**Screening crystals of space group C2 for a wanted value of the density**

The density is to be calculated with r2SCAN in the unnamed plane-wave code, one crystal at a time, until one of 9 crystals of space group C2 is found with a value of 3.8 g/cm³, within 0.1 g/cm³. The following table lists the candidates with their mean atomic mass, which is known beforehand.

```
candidate     mean atomic mass (u)
Si4Se7S                         58
Cd2Ge2AsP3                      67
Ti2SiGeO8                       27
Si3SnO8                         28
Ag3Au2Pt                       152
Li4HfCO6                        26
Ga6SbAs2P3                      65
LiNiP2O7                        22
MgCdSi2As2P2                    51
```

A guide for the search comes from earlier results for crystals of space group C2. Within this group, a higher mean atomic mass mostly goes with a higher density.

The first run is for Cd2Ge2AsP3 and gives 4.8 g/cm³.

Because the last result exceeds the target, Si4Se7S is taken next for its lower mean atomic mass of 58 u. Its result is 3.7 g/cm³.

With this the search is complete. This crystal meets the target of 3.8 g/cm³ within the tolerance.